**Strain along [010] under uniaxial stress needed to reach a target uniaxial stress in TiPt3Si3Ge (Pm)**

Using PBEsol in VASP, we determine at which strain along [010] under uniaxial stress the uniaxial stress of TiPt3Si3Ge (Pm) comes to -2.24 GPa, within 0.20 GPa. For this question, results exist at -2, -1, +1 and +2 % only.

We begin at +2 %, where the calculation gives 2.24 GPa. Because more stretching needs more tensile stress, a result that is too high tells us which side to search on. The next run uses -1 % and gives -1.06 GPa. A linear estimate from the last two results puts the target near -2.1 %. We run the closest available setting, -2 %, and obtain -2.12 GPa. That result is close enough to the target of -2.24 GPa, and no further runs are needed.